The question is at which pressure the lattice parameter a of Al2NiRh (P4/mmm) reaches 2.9449 Å, within 0.0020 Å. I answered it with PBE calculations in VASP 6.6.1. The available settings for runs are 0, 1.5, 3, 4.5 and 6 GPa, and no others.

Run one, at 0 GPa: 2.9610 Å. The value so far is too high. Since pressure usually shortens the lattice parameters, the next run was 1.5 GPa, which gave 2.9527 Å. A linear estimate through the last two runs gives about 2.9 GPa. 3 GPa is the nearest setting there, with 2.9449 Å. This lies within the tolerance of the target, which ends the search.